Finding the strain along [0001] under uniaxial stress at which Si3N4 (P6_3/m) has the desired band gap

This search concerns Si3N4 (P6_3/m): which strain along [0001] under uniaxial stress brings its band gap to 5.99 eV, within 0.01 eV? Each run is a calculation with HSE06@PBE in GPAW 26.7.0. The crystal structures had been relaxed beforehand with a different method, PBEsol. Runs may be made at -1.5, -0.75, 0, +0.75 and +1.5 %. No other settings are possible.

At +1.5 %, the first calculation yields 5.45 eV.

Since the first run was made at an extreme setting and returned a value that was too low, the search can continue in one direction only. The next run used 0 % and gave 5.79 eV.

By a linear estimate from the last two runs, the target lies near −0.88 %. The closest available setting, −0.75 %, gives 5.96 eV.

The change was in the right direction but too small. A run further on, at −1.5 %, gives 5.99 eV.

The target is 5.99 eV, and this result falls within the tolerance. The search ends after four runs.